The question is at which biaxial strain in the (100) plane the maximum zone-centre phonon frequency without LO shift of BaTiO3 (Amm2) reaches 570.83 cm⁻¹, to within 3.00 cm⁻¹. Calculations with SevenNet at the SevenNet-l3i5 level are used to answer it. Calculations are, however, available only at -2.4, -1.2, 0, +1.2 and +2.4 %, so the answer must be drawn from these settings alone.

The calculation at 0 % returns 552.98 cm⁻¹.

As the value is below the target and the direction is not yet known, a second point is taken at −1.2 %, giving 535.40 cm⁻¹.

On a linear estimate, the target should be met at approximately +1.2 %. The closest setting on offer is +1.2 %, and there the result is 572.45 cm⁻¹.

This agrees with the target of 570.83 cm⁻¹ to within the tolerance, and the search ends after three runs.